You wanted to know at which pressure ZnS (zinc blende) has a volume per atom of 19.2 Å³, to within 0.1 Å³. I ran Stillinger-Weber in LAMMPS at several settings to find out. Runs are possible at 0, 3, 6 and 9 GPa and at no setting in between.

The run at 0 GPa came first, with 19.7 Å³. With the current value too high, and given that pressure lowers the volume per atom, the sensible next step was 6 GPa. It produced 18.8 Å³. A linear estimate from the last two runs gives about 3.3 GPa. Running at 3 GPa, the nearest setting available, gave 19.2 Å³. That was close enough, so the search ended after three runs.

I have put every run mentioned above into the table below, listed in the order they were carried out.

```
pressure (GPa),volume per atom (Å³)
0,19.7
6,18.8
3,19.2
```